For TiMoN2 (P6_3/mmc), the biaxial strain in the (0001) plane giving a volume per atom of 9.383 Å³ (within 0.020 Å³) is determined by a series of PET-OMat-S runs in UPET 0.3.1. Calculations are available for -3, -2, -1 and 0 % only.

At 0 %, the first run yields 9.851 Å³. So far the value is too high. −1 % is tried next, since stretching a crystal usually gives it more volume. It gives 9.701 Å³. From the last two runs, a straight line suggests about −3.1 %. The closest setting available is −3 %, which yields 9.387 Å³. With 9.387 Å³ at −3 %, the target is reached, and the search is completed after three runs.